# Band gap of GeO2 (P3_221) as a function of biaxial strain in the (0001) plane

The search described here concerns the biaxial strain in the (0001) plane at which the band gap of GeO2 (P3_221) attains 3.34 eV, allowing a deviation of 0.01 eV. It relies on calculations with PBEsol, run in VASP. The set of permitted settings comprises 0, +1, +2 and +3 % and nothing beyond these.

At 0 %, the first run produces a value of 3.37 eV.
At the limit of the range the value obtained was higher than required. The search therefore moves inward to +2 %, for which the calculation gives 3.31 eV.
According to a linear estimate from the last two runs, the target lies at about +1.0 %. The calculation is carried out at +1 %, the nearest available setting, and produces 3.34 eV.
The target is thereby reached within the tolerance, and the search closes after three runs.